Here we search 9 crystals of three elements for one with an entropy at 298 K of 21 J/(K·mol of atoms), with a tolerance of 1 J/(K·mol of atoms). Each step is a PBEsol calculation in VASP for a single candidate. From earlier calculations, we already know the mean nearest-neighbour distance of each candidate. They are listed here.

```
candidate,mean nearest-neighbour distance (Å)
ZnGa2Se4 (I-4),2.43
Be2TeS (P-4m2),2.22
Ba3SrS4 (Pm-3m),3.13
Sr3CaTe4 (Pm-3m),3.27
Al2BSb3 (P3m1),2.47
HfTi3H8 (I4/mmm),1.92
Cd4Se3S (P-4m2),2.60
TiAl3N4 (Pm-3m),2.05
Cs3Br2Cl (P-3m1),3.60
```

Earlier results for crystals of three elements show that those with a larger mean nearest-neighbour distance mostly have a higher entropy at 298 K. We can use this to guide our choice.

1. To begin, we take Cd4Se3S, which gives 41 J/(K·mol of atoms).
2. To bring the value down toward the target, we try HfTi3H8, with a smaller mean nearest-neighbour distance of 1.92 Å. The result is 10 J/(K·mol of atoms).
3. From a linear estimate through the last two points, the target lay near a mean nearest-neighbour distance of 2.16 Å. The nearest candidate left was Be2TeS, with 2.22 Å. Its result was 21 J/(K·mol of atoms).

We are now close enough to the target of 21 J/(K·mol of atoms), and this crystal is the one we wanted.